To find the biaxial strain in the (001) plane giving BaS (rock salt) a mean nearest-neighbour distance of 3.188 Å (tolerance 0.001 Å), a series of PET-OMat-S+D3(BJ) calculations was carried out in UPET. Calculations are available only at 0, +0.8, +1.6 and +2.4 %.

The search begins at 0 %, which gives 3.194 Å.

With the first result too high at an end of the range, only one side of the settings was left to try. Setting +1.6 % came next and yielded 3.179 Å.

A linear estimate from the last two runs puts the target at roughly +0.64 %. The closest setting available is +0.8 %, and it gives 3.187 Å.

The result is within the tolerance, and no further runs are needed.